Which strain along [0001] under uniaxial stress brings the mean nearest-neighbour distance of Al8BC5 (R-3m) to a set value?

For Al8BC5 (R-3m), find the strain along [0001] under uniaxial stress that gives a mean nearest-neighbour distance of 1.994 Å, to within 0.001 Å. You compute each setting with PBEsol in VASP. Only the settings -1.6, -0.8, 0, +0.8 and +1.6 % are available for runs.

You start at -1.6 % and obtain 1.976 Å. The current value is too low. From physics we know that stretching a crystal usually moves its atoms apart, so -0.8 % is the sensible next choice. It yields 1.980 Å. From a linear estimate, the target lies at about +2.00 %. You run the nearest setting, +1.6 %, which gives 1.994 Å. With this result the search is complete.